Which crystal has a density of 5.1 g/cm³, within 0.3 g/cm³? There are 10 crystals of space group Amm2 to choose from. We calculate the density for one at a time, with MACE-MPA-0 in MACE 0.3.16.

The mean atomic mass of each candidate is already known. It is listed below.

| candidate | mean atomic mass (u) |
|---|---|
| GaIn3As4 | 89 |
| NaLiTa2O6 | 49 |
| Ni2Pd3PtSi3 | 80 |
| Mn5Ir2Mo | 94 |
| TaNbSbAsO10 | 45 |
| Ba2ScNbO6 | 51 |
| KInCu2O4 | 43 |
| RuW3Mo2 | 141 |
| Ti5VO10 | 28 |
| GdY3Cu2O8 | 49 |

Among crystals of space group Amm2, a higher mean atomic mass mostly goes with a higher density. This is known from earlier results, and it guides our choice.

1. First we calculate Ti5VO10. This gives 3.9 g/cm³.
2. The value is below the target. The next candidate should have a higher mean atomic mass. We take KInCu2O4, whose mean atomic mass is 43 u. The result is 5.3 g/cm³.

This matches the target of 5.1 g/cm³, so this crystal is the answer.